The aim is to find, among 8 films that contain thorium, a crystal whose work function is 4.4 eV, to within 0.1 eV. Candidates are calculated one after the other using r2SCAN+rVV10 in the unnamed code.

The mean nearest-neighbour distance of each candidate comes from earlier calculations and is collected in the following table.

| candidate | crystal structure | film | mean nearest-neighbour distance (Å) |
|---|---|---|---|
| Th2SiGe(010) | Pmc2_1 | 17.6 Å | 2.880 |
| Th2SbAs(001) | – | 13 Å, As at the surface | 3.052 |
| ThRu2Ge2(100) | I4/mmm | 8.5 Å | 2.547 |
| Th2SnSb(001) | – | 13 Å, Sn at the surface | 3.139 |
| ThSb(001) | rock salt | 15.7 Å | 3.126 |
| ThCoSi3(100) | I4mm | 10.3 Å | 2.398 |
| Th2BiSb(001) | – | 13 Å, Bi at the surface | 3.167 |
| ThAl2(11-20) | P6/mmm | 4.4 Å | 2.792 |

Among films that contain thorium, a larger mean nearest-neighbour distance has mostly gone with a smaller work function in earlier results. That is a useful guide for picking the next candidate.

1. First up is Th2SiGe(010), with a result of 3.4 eV.
2. That is below the target. Next comes ThRu2Ge2(100), with a smaller mean nearest-neighbour distance of 2.547 Å, and it gives 4.3 eV.

That is close enough to 4.4 eV, which makes this the crystal the search was after.